Selection of a crystal with a target effective electron mass from crystals that contain barium

Which of 11 crystals that contain barium has an effective electron mass of 0.338 mₑ, within 0.050 mₑ? The candidates are calculated one by one with mBJ in VASP 6.6.1. The calculations were performed on structures relaxed beforehand with PBE.

The following table lists the minimum direct gap of the candidates, taken from earlier calculations.

```json
[
  {"candidate": "Ba2TaBiO6 (Pmm2)", "minimum direct gap (eV)": 3.2},
  {"candidate": "Ba2HgB2O6 (R-3m)", "minimum direct gap (eV)": 3.2},
  {"candidate": "Ba2TiPbO6 (Fm-3m)", "minimum direct gap (eV)": 1.8},
  {"candidate": "BaSrHf2O6 (P4/mmm)", "minimum direct gap (eV)": 5.5},
  {"candidate": "BaSrF4 (P4/mmm)", "minimum direct gap (eV)": 9.7},
  {"candidate": "BaSrTi2O6 (Amm2)", "minimum direct gap (eV)": 3.3},
  {"candidate": "BaCNClO (P2_1/m)", "minimum direct gap (eV)": 6.9},
  {"candidate": "Ba3HfSn2O9 (P4/mmm)", "minimum direct gap (eV)": 3.1},
  {"candidate": "Ba2ZrTiO6 (Pmm2)", "minimum direct gap (eV)": 3.6},
  {"candidate": "Ba3Ti2PbO9 (Amm2)", "minimum direct gap (eV)": 2.3},
  {"candidate": "Ba3Zr2HfO9 (P4/mmm)", "minimum direct gap (eV)": 4.5}
]
```

In earlier results for crystals that contain barium, the minimum direct gap and the effective electron mass mostly rise together: a larger minimum direct gap goes with a larger effective electron mass. This is used to select candidates.

The search begins with BaSrTi2O6, which gives 0.985 mₑ. The result lies above the target. Moving to a smaller minimum direct gap, the next candidate is Ba2TiPbO6, at 1.8 eV, and it gives 0.340 mₑ. This crystal is therefore the one sought, and the search ends.